This section describes a search among 10 crystals of space group I-42m for a lattice parameter c of 11.085 Å, with a tolerance of 0.030 Å. Calculations are performed with vdW-DF3-opt2 in Quantum ESPRESSO, one candidate at a time. Before the search, the mean atomic mass of each candidate is already available, as shown in the following table.

```
candidate   mean atomic mass (u)
CdAu2SnS4                   94.2
GaCd2AgS4                   66.3
In2CdSiAs4                  83.7
Cu2ZnSnS4                   54.9
CdCu2SnS4                   60.8
AlAgHg2Se4                 106.5
Mg2GaAgS4                   44.3
Cu2HgSnS4                   71.8
Ba6AlGaO10                  60.0
BeAg2PbS4                   70.0
```

Earlier results for crystals of space group I-42m show that those with a higher mean atomic mass mostly have a larger lattice parameter c. This is used to guide the choice of candidates. The calculation of Cu2ZnSnS4 is carried out first and gives 10.859 Å. The last result falls short of the target. A candidate with a higher mean atomic mass is therefore calculated: GaCd2AgS4 (66.3 u), which yields 11.097 Å. With this result inside the tolerance, the crystal is identified as the one sought, after two runs.